## Tuning the lattice parameter c of TaInAg2O5 (P4mm) through the pressure

The lattice parameter c of TaInAg2O5 (P4mm) should come to 7.535 Å, within 0.030 Å. Runs with r2SCAN in VASP 6.6.1 search for the pressure that gives it. The only available settings are 0, 5, 10 and 15 GPa.

A first run at 10 GPa yields 7.720 Å.

The value so far is too high. Since pressure usually shortens the lattice parameters, the next run uses 15 GPa, which gives 7.518 Å. The target, 7.535 Å, is reached within tolerance, so the search ends here after two runs.